### Adjusting the minimum direct gap of MoH3F3 (R3m) by varying the pressure

A search was made for the pressure at which the minimum direct gap of MoH3F3 (R3m) equals 3.033 eV to within 0.008 eV, using rev-vdW-DF2 as implemented in VASP 6.6.1. Calculations are available only at 0, 4, 8 and 12 GPa, so the search is confined to these settings.

A first run at 0 GPa produces 2.876 eV.

With the first run placed at one end of the range of settings and its result too low, the remaining candidates all lay on one side, and the following run, at 8 GPa, gave 2.987 eV.

According to a linear estimate from the last two runs, the target lies near 11.3 GPa. At 12 GPa, the nearest setting available, the calculation yields 3.031 eV.

This lies within the tolerance, and the search ended there.